The goal is a crystal with a volume per atom of 11.93 Å³, within 0.30 Å³, from a pool of 11 crystals of space group I4/mmm. Calculations with MACE-MPA-0, run in MACE, check the candidates one by one.

The mean atomic mass of every candidate is already known and listed below.

```
candidate    mean atomic mass (u)
TaPd3                         125
FeNi2Pd                        70
Ta2O5                          63
Hf4CN3                         96
CaRu2P2                        61
K2La2Si3O10                    35
Zr4Bi4C                       135
Al4Ga                          36
Mn5Co3                         56
Ti3CN2                         31
Co3Cu                          60
```

Earlier results for crystals of space group I4/mmm show that those with a higher mean atomic mass mostly have a larger volume per atom. This guides the choice of the next candidate. For Zr4Bi4C, the first candidate, the result is 32.46 Å³. The result lies above the target. We move to a crystal with a lower mean atomic mass, Ti3CN2 (31 u), and get 9.77 Å³. A straight line through the last two results puts the target at a mean atomic mass of about 41 u. Of the crystals left, Al4Ga comes nearest, at 36 u, and gives 16.73 Å³. That is too high, so the next candidate should have a lower mean atomic mass: K2La2Si3O10, at 35 u. It gives 11.95 Å³. That is close enough to the target to end the search, after four runs, with this crystal.